## Searching among crystals of space group C2 for a crystal with a chosen band gap

The aim is to find which of 14 crystals of space group C2 has a band gap of 0.97 eV, within 0.20 eV, calculating one candidate at a time with PBE in Quantum ESPRESSO.

From earlier calculations, mean nearest-neighbour distance is already known for each candidate:

```
candidate    mean nearest-neighbour distance (Å)
Ti2GeO6                                    1.784
Nb4AsP3                                    2.549
Li4VAsO6                                   1.992
HfTi2O6                                    1.834
ScInSi2O7                                  1.727
Y2Sc2AlInN6                                2.192
Mg2WMoO8                                   1.859
SiGe3O8                                    1.710
Ge4Se5S3                                   2.318
TiGe2O6                                    1.766
NaLiTaNbO6                                 2.003
Zn2CdO3                                    2.037
TaNbP2                                     2.538
LiScN2O7                                   1.480
```

For crystals of space group C2, earlier results indicate that band gap mostly falls where mean nearest-neighbour distance is larger. The search uses this to pick candidates.

The first candidate is SiGe3O8, with a band gap of 3.64 eV. Since the result is above the target, Y2Sc2AlInN6 is chosen next for its larger mean nearest-neighbour distance of 2.192 Å. Its result is 1.10 eV. Here the result is within the tolerance around the target 0.97 eV, so this is the crystal sought.